For Si11Ge (Cm), the goal is a volume per atom of 19.288 Å³, with a tolerance of 0.030 Å³. The setting to vary is the biaxial strain in the (001) plane, and each run is an LDA calculation in CP2K 2026.2. The available runs cover -2.4, -1.6, -0.8 and 0 % and nothing in between.

At 0 %, the first calculation yields 19.721 Å³. So far the result is too high, and stretching a crystal usually gives it more volume. That points the search toward -1.6 %, where the value becomes 19.294 Å³. The value meets the target of 19.288 Å³ within the tolerance. The search is complete after two runs.